Our aim is to tune the biaxial strain in the (11-20) plane until the density of Li2TaNbO6 (R3) equals 6.119 g/cm³ within 0.010 g/cm³, with every step computed using PBEsol in VASP 6.6.1. In answering it, we can draw only on calculations at -2.25, -1.5, -0.75 and 0 %, the settings at which runs are possible.

The first run, at 0 %, gives 6.062 g/cm³. The result up to this point is too low. It is known that stretching a crystal usually lowers its density, so the setting has to be shifted accordingly, and with -0.75 % the calculation gives 6.125 g/cm³. Since this is within the tolerance, no further runs are needed, and the search ends after two runs. An interpolation between the runs places the setting for exactly 6.119 g/cm³ at about -0.679 %.